Goal: a transverse strain of -0.45 % (tolerance 0.05 %) for AgMo (Cmmm), by adjusting the strain along [001] under uniaxial stress. Method: PBEsol in SIESTA. Calculations can be carried out at -2, -1, +1 and +2 % and at no other setting.

I started at -1 % and obtained 0.25 %. At this point the result is too high. I know that a crystal that is stretched in one direction usually shrinks across it, so the next setting to try is +2 %. It gave -0.56 %. The target lies between the results at -1 % and +2 %, so I ran +1 % next. It gave -0.29 %. This search stops without a setting that meets the tolerance. The target of -0.45 % falls between the results of the adjacent settings +1 % and +2 %, and neither is close enough. The best available is +2 %, which gave -0.56 %. A linear estimate between them places the target at about +1.6 %.